Calculations with PBEsol in VASP 6.6.1 determine the strain along [100] under uniaxial stress at which the density of Al2GaAs3 (Imm2) comes to 4.247 g/cm³, within 0.004 g/cm³. The accessible settings are limited to -3.6, -2.4, -1.2 and 0 %.

The search begins at 0 %, giving 4.220 g/cm³.

Because stretching a crystal usually lowers its density, a value that is too low calls for a move to -1.2 %. That setting gives 4.246 g/cm³.

The result is within the tolerance, so the search stops here, after two runs.